### Selecting from crystals of space group P4/mmm by density of states near the Fermi level

Target: a density of states near the Fermi level of 1.3 states/eV per atom within 0.1 states/eV per atom, among 9 crystals of space group P4/mmm. Each candidate is calculated in turn with SCAN+rVV10 in VASP. Mean atomic mass, already known, for each candidate:

| candidate | mean atomic mass (u) |
|---|---|
| CdGeSe2 | 85.75 |
| FePt | 125.46 |
| GaAu5P | 155.08 |
| CoPt | 127.01 |
| CdPbSe2 | 119.39 |
| MgTiPt2 | 115.58 |
| Pt3Ir | 194.37 |
| CdSnSe2 | 97.27 |
| PtRu | 148.07 |

The search is guided by earlier results for crystals of space group P4/mmm: where the mean atomic mass is higher, the density of states near the Fermi level is mostly higher as well.

First candidate: GaAu5P, 0.3 states/eV per atom.

Below the target, so a higher mean atomic mass is tried next. Pt3Ir, at 194.37 u, gives 1.4 states/eV per atom.

Close enough to 1.3 states/eV per atom, so this is the crystal sought.